For 9 crystals of space group R-3m, the maximum atomic spin moment is computed candidate by candidate with PBEsol+SOC in VASP 6.6.1 until one reaches 0.514 μB within 0.100 μB. Crystal structures were relaxed beforehand with r2SCAN.

Earlier calculations give the density of states near the Fermi level of each candidate:

\begin{tabular}{lr}
\hline
candidate & DOS within 0.2 eV of the Fermi level (states/eV per atom) \\
\hline
BaCoF6 & 0.827 \\
CoNiSe2 & 0.942 \\
CaCoF6 & 0.650 \\
LiNiO2 & 0.546 \\
CoNiS2 & 0.842 \\
MnPdO2 & 0.596 \\
NiAuO2 & 0.564 \\
NiCuO2 & 0.545 \\
AlFeAu2O4 & 0.621 \\
\hline
\end{tabular}

For crystals of space group R-3m, a smaller maximum atomic spin moment is mostly found together with a higher density of states near the Fermi level, according to earlier results. Candidates are chosen accordingly. The search starts with CaCoF6: 0.725 μB. This is above the target, so the next candidate has a higher density of states near the Fermi level: BaCoF6, with a density of states near the Fermi level of 0.827 states/eV per atom. It gives 0.764 μB. The value for BaCoF6 does not follow the expected dependence on density of states near the Fermi level. The search proceeds with the remaining candidates. Since the result is too high, the next candidate has a higher density of states near the Fermi level. CoNiS2, with 0.842 states/eV per atom, gives 0.583 μB. CoNiS2 meets the target with 0.583 μB (target 0.514 μB), after three runs.